Reaching a set density in Ga4As3P (P-43m) by changing the share of As replaced by Sb

Target: a density of 4.811 g/cm³ for Ga4As3P (P-43m), with a tolerance of 0.010 g/cm³. We vary the share of As replaced by Sb and calculate each case with PET-OMat-S in UPET. The available runs are at 0, 33.3, 66.7 and 100 % only.

The first calculation is at 33.3 %, and it gives 4.916 g/cm³.

This is above the target, and one run is not enough to know which way to move. At 66.7 % the result is 5.003 g/cm³.

Wrong direction. We switch to 0 % on the other side and get 4.813 g/cm³.

This is close enough to 4.811 g/cm³, within the tolerance. The search ends after three runs.